Which of 10 crystals of the CsCl type gives a maximum zone-centre phonon frequency without LO shift of 203.9 cm⁻¹? We accept results within 6.0 cm⁻¹. Calculations use PBEsol in VASP, one candidate at a time.

Earlier calculations cover the bulk modulus of each candidate. The values are collected in this table.

```
candidate  bulk modulus (GPa)
AlFe                    190.7
CuIr                    269.7
ScCu                     97.3
SrCd                     28.2
CdAu                    117.3
InRu                    185.0
ScPd                    125.0
MgAu                     93.3
TiRe                    250.5
CaPd                     63.0
```

We pick candidates using earlier results for crystals of the CsCl type. In that group, bulk moduli and maximum zone-centre phonon frequencies without LO shift mostly rise together.

1. The first candidate is AlFe. Its maximum zone-centre phonon frequency without LO shift comes out as 359.8 cm⁻¹.
2. The result is above the target. The next candidate should have a lower bulk modulus. We take SrCd, whose bulk modulus is 28.2 GPa, and get 105.7 cm⁻¹.
3. A linear estimate from the last two points suggests a bulk modulus near 91.0 GPa. The closest remaining crystal is MgAu, at 93.3 GPa. The result is 205.5 cm⁻¹.

This crystal meets the target of 203.9 cm⁻¹ within the tolerance. We stop here, after three runs.